Among 14 crystals that contain aluminium, we look for a formation energy of -0.42 eV/atom, give or take 0.03 eV/atom. The candidates are calculated one after another using PBE in VASP.

We already have the mean atomic mass for all candidates, as listed below.

```
candidate	mean atomic mass (u)
Dy3Mn6Al2 (I-42m)	79.19
AlInAsP (P-4m2)	61.92
Al4Se2SI (Cm)	53.10
ScAlCl6 (R-3)	35.58
Ti6Al16Co7 (Fm-3m)	39.02
Zn3AlInPt3 (Amm2)	115.40
YAl3P2N2 (Cm)	32.48
Al3NiAg2 (P4/mmm)	59.23
TiNbAl2Co4 (P-4m2)	53.81
HfAl4C4 (P-3m1)	37.16
AlB2PN2 (P3m1)	17.93
Al2CoCu (Pmc2_1)	44.11
Ca3Al7Ni2 (R-3m)	35.54
AlGaHg2S4 (I-4)	78.27
```

We let earlier results for crystals that contain aluminium guide the choice. In those, the ones with a higher mean atomic mass mostly have a higher formation energy.

We start with Dy3Mn6Al2, whose formation energy comes out as -0.07 eV/atom.

We need to come down, so we try a lower mean atomic mass: Al3NiAg2 at 59.23 u, which gives -0.23 eV/atom.

A straight line through the last two results puts the target at a mean atomic mass of about 35.53 u. Of the crystals left, Ca3Al7Ni2 comes nearest, at 35.54 u, and gives -0.41 eV/atom.

Ca3Al7Ni2 gives -0.41 eV/atom, which meets the target of -0.42 eV/atom. We needed three runs to get there.